### Biaxial strain in the (001) plane required for a target volume per atom in InP (zinc blende)

We want to find the biaxial strain in the (001) plane that brings the volume per atom of InP (zinc blende) to 26.052 Å³, within 0.050 Å³. The volume per atom is calculated with PBE, using CP2K. Runs are possible at -2, -1, 0, +1 and +2 % and at no other setting.

Starting at 0 %, the calculation gives 26.606 Å³. So far the result is too high. It is known that stretching a crystal usually gives it more volume, and this points to -2 % as the next setting. That run gives 26.085 Å³. With 26.085 Å³ at -2 %, the target of 26.052 Å³ is met after two runs.